The uniaxial stress of MnGaNi2 (Heusler) as the strain along [111] under uniaxial stress is varied

In this exercise we ask at which strain along [111] under uniaxial stress the uniaxial stress of MnGaNi2 (Heusler) reaches −2.08 GPa, within 0.50 GPa. We answer the question with PBEsol calculations in the unnamed code. Keep in mind that runs are available only at -1.5, -0.75, +0.75 and +1.5 %, so the answer has to be one of these values.

We begin with a run at +0.75 %, which gives 2.21 GPa. Since the value is too high and more stretching needs more tensile stress, there is no need to test settings on the other side. The next run, at −0.75 %, produces −2.38 GPa. This result is within the tolerance, which completes the search.